Task: find the biaxial strain in the (001) plane at which the density of Al2GaBAs4 (P-42m) reaches 4.45 g/cm³, within 0.01 g/cm³. Calculations with GFN1-xTB in tblite answer this. Runs are possible only at -1.2, 0, +1.2 and +2.4 %.

Run 1 is at 0 %: 4.55 g/cm³. The current value is too high, and stretching a crystal usually lowers its density. The search therefore moves to +2.4 %. The result there is 4.45 g/cm³. The result lies within the tolerance, and no further runs are needed.